Calculations with r2SCAN, run in GPAW, were used to find the pressure that brings the lattice parameter a of Ir (fcc) to 3.833 Å, allowing a deviation of 0.002 Å. Calculations for this entry are available only at 0, 4, 8 and 12 GPa.

The opening run is made at 0 GPa and comes out at 3.847 Å.

So far the result is too high. It is known that pressure usually shortens the lattice parameters, so 8 GPa is the natural next step, and it gives 3.820 Å.

Taking a straight line through the previous two runs, the target falls at about 4.1 GPa, and the closest setting that can be used, 4 GPa, produces 3.833 Å.

The result lies within the allowed deviation from the target, so the search ends after three runs.